Using PBEsol in VASP 6.6.1, I calculate the formation energy of one candidate at a time until one of 12 crystals that contain vanadium reaches −2.96 eV/atom, within 0.06 eV/atom.

Earlier calculations give the mean nearest-neighbour distance of each candidate, listed in the table below.

| candidate | mean nearest-neighbour distance (Å) |
|---|---|
| VCr3 (Fm-3m) | 2.4622 |
| HfVO4 (P2_1) | 1.9402 |
| ZrTi3V2N6 (Pmm2) | 2.0781 |
| TiNb2VSi4 (Pmm2) | 2.5577 |
| NbVSiN (R3m) | 2.1826 |
| Ta4VN5 (P-6m2) | 2.1781 |
| VAg4O4 (I-4) | 1.9532 |
| VMoC2 (P3m1) | 2.1248 |
| Sc7V (P-6m2) | 3.0298 |
| TiTaVSi3 (Imm2) | 2.4636 |
| ScVInC (P-6m2) | 2.3328 |
| V3Ge (Cu3Au type) | 2.6489 |

For crystals that contain vanadium, earlier results suggest that the formation energy is mostly higher where the mean nearest-neighbour distance is larger. I let this guide the search.

I start with Ta4VN5, whose formation energy comes out as −1.33 eV/atom. The result lies above the target. Next I take VAg4O4, with a smaller mean nearest-neighbour distance of 1.9532 Å, and obtain −0.96 eV/atom. The result for VAg4O4 moved away from the target, against the rule of thumb, so the mean nearest-neighbour distance is not all that counts. I carry on with the search. To bring the value down, I go to a crystal with a smaller mean nearest-neighbour distance: HfVO4 (1.9402 Å). It gives −2.97 eV/atom. This is the crystal I was looking for, so the search ends here.